## Tuning the band gap of SiO2 (rutile) by strain along [110] under uniaxial stress

This search looks for the strain along [110] under uniaxial stress that gives SiO2 (rutile) a band gap of 5.42 eV, with a tolerance of 0.02 eV. All runs use LDA in VASP 6.6.1. Runs are available only at -1.2, 0, +1.2 and +2.4 %.

The run at 0 % comes first and gives 5.68 eV. Since the value is too high and its trend unknown, the next run goes to −1.2 % and gives 5.78 eV.

A linear estimate from the last two results puts the target near +3.1 %. The closest setting is +2.4 %, which gives 5.43 eV. This lies within the tolerance of the target, so the search ends.